The question addressed here is what pressure gives Hf2TiMoO8 (Pmm2) a lattice parameter c of 4.8430 Å, to within 0.0070 Å. Each step is a calculation with LDA, carried out in VASP. The available settings are limited to 0, 4, 8 and 16 GPa.

Run 1 is at 8 GPa and gives 4.9025 Å.

The value so far is too high. Since pressure usually shortens the lattice parameters, the next run used 16 GPa, which gave 4.8445 Å. The value is accepted, being within the tolerance, and the search ends.